A mean nearest-neighbour distance of 2.4694 Å, within 0.0010 Å, was sought for W2TeSeS2 (P3m1) by varying the biaxial strain in the (0001) plane. All runs were performed with r2SCAN+D3(BJ) in VASP 6.6.1. Runs are restricted to the settings -3, -2, -1 and 0 %.

At 0 %, the first calculation yielded 2.4859 Å. Because stretching a crystal usually moves its atoms apart, a value that is too high indicates on which side the next setting should lie. Accordingly, −1 % was tried, with a result of 2.4792 Å. A linear estimate from the last two runs places the target near −2.5 %. The run was made at −2 %, the closest setting available, and gave 2.4729 Å. A straight line through the last two runs reaches the target at about −2.6 %. The nearest available setting, −3 %, gave 2.4670 Å. The search was concluded without success. Neighbouring settings −3 % and −2 % give results on either side of 2.4694 Å, but outside the tolerance. A linear estimate puts the target at roughly −2.6 %, while the best available result is 2.4670 Å, for −3 %.

All runs are summarized below in chronological order.

```
strain (%)  mean nearest-neighbour distance (Å)
0                                        2.4859
−1                                       2.4792
−2                                       2.4729
−3                                       2.4670
```